Choosing the biaxial strain in the (110) plane to tune the volume per atom of Ga2Pt (antifluorite)

We searched for the biaxial strain in the (110) plane that brings the volume per atom of Ga2Pt (antifluorite) to 17.31 Å³ within 0.02 Å³, using PET-MAD-S 1.6 in UPET. No setting other than -3, -2, -1 and 0 % can be run.

Starting at 0 %, we obtain 17.54 Å³. With the value too high and given that stretching a crystal usually gives it more volume, the search continues at -2 %: 17.31 Å³. That matches 17.31 Å³ within tolerance, so the search stops here, after two runs.